**Effect of pressure on the density of Y2TaN3O (Immm), with a target value in view**

The aim is to find the pressure at which Y2TaN3O (Immm) has a density of 7.790 g/cm³, to within 0.020 g/cm³. I use r2SCAN in the unnamed plane-wave code. Available settings: 0, 5, 10 and 15 GPa. Calculations at other settings are not possible.

The first run, at 0 GPa, gives 7.295 g/cm³.
Result so far: too low. It is known that pressure raises the density, which points to 5 GPa. That run gives 7.468 g/cm³.
Drawing a straight line through the last two results puts the target near 14.3 GPa. At 15 GPa, the nearest setting, I obtain 7.783 g/cm³.
The value is close enough to 7.790 g/cm³, so I end the search after three runs.

Table of runs, in order of execution:

```
pressure (GPa)  density (g/cm³)
0                         7.295
5                         7.468
15                        7.783
```